A density of 5.00 g/cm³, within 0.30 g/cm³, is sought among 13 crystals that contain manganese, calculating the candidates one by one with PBEsol in GPAW 26.7.0. Each candidate's mean atomic mass, known beforehand, is given below.

| candidate | structure | mean atomic mass (u) |
|---|---|---|
| BaNbMnSb2 | I-4m2 | 105.7 |
| TiMnCo2 | Heusler | 55.2 |
| MnW | P4/mmm | 119.4 |
| VMnCr4O8 | F-43m | 31.6 |
| MnCo2Si | Heusler | 50.2 |
| MnCdTe2 | Cm | 105.6 |
| MnFeCo3Pd3 | P2/m | 75.9 |
| MnS2 | Pa-3 | 39.7 |
| Mn2NiSi | F-43m | 49.2 |
| Mn2AsN | P-6m2 | 49.7 |
| Mn3Ir | P6_3/mmc | 89.3 |
| Mn2ZnAu | P4/mmm | 93.1 |
| MnCoSb | half-Heusler | 78.5 |

Since earlier results for crystals that contain manganese mostly pair a higher mean atomic mass with a higher density, the search is steered accordingly.

The search starts with MnCdTe2, which gives 5.58 g/cm³. Since the result lies above the target, the next candidate should have a lower mean atomic mass. The choice is Mn2ZnAu (93.1 u), giving 10.80 g/cm³. Contrary to the rule of thumb, Mn2ZnAu lies further from the target, which shows that the mean atomic mass does not decide alone. The search continues. Since the result is too high, MnS2 is taken next, with its lower mean atomic mass of 39.7 u. It gives 4.89 g/cm³. This is the crystal in question, and no further candidates need be examined.